Tuning the mean nearest-neighbour distance of W4Mo (Fmmm) by biaxial strain in the (100) plane

The aim was to find the biaxial strain in the (100) plane at which W4Mo (Fmmm) has a mean nearest-neighbour distance of 2.736 Å, to within 0.001 Å, using PET-MAD-S 1.6 calculations in UPET. The available runs are restricted to -1.5, -1, -0.5 and 0 %, and intermediate settings were not computed.

Starting at -1.5 %, we obtain 2.724 Å.

It is known that stretching a crystal usually moves its atoms apart. As the value so far is too low, the search turned to -1 %, where the result was 2.729 Å.

From a straight line through the two latest points, the target should lie at about -0.30 %. The closest setting, -0.5 %, gives 2.736 Å.

This lies within the tolerance around the target of 2.736 Å, so the search ends after three runs.